For Ru2SiGe (P2_1), the question is which biaxial strain in the (001) plane brings the density to 9.471 g/cm³, within 0.010 g/cm³. Runs with PBEsol in Quantum ESPRESSO 7.5 settle it. We are restricted to the settings -3, -2, -1 and 0 %, since these are the only ones for which calculations can be run.

At 0 %, the starting point, the result is 9.328 g/cm³.

The value so far is too low. Since stretching a crystal usually lowers its density, the next setting lies on the side that corrects this, and it is -2 %. It gives 9.476 g/cm³.

This is close enough to the target, and no further run is needed.